# Setting the density of BaSi6N8 (Imm2) by adjusting the biaxial strain in the (100) plane

Using MACE-MPA-0 in MACE, I searched for the biaxial strain in the (100) plane at which BaSi6N8 (Imm2) has a density of 3.819 g/cm³, within 0.005 g/cm³. Runs were only possible at -1, -0.5, 0, +0.5 and +1 %, so the answer is limited to those points.

At 0 %, the first calculation comes out at 3.767 g/cm³.

The value so far is too low. Since stretching a crystal usually lowers its density, the next setting to try is -1 %, which gave 3.819 g/cm³. Close enough: the result is within tolerance, and two runs were needed in total.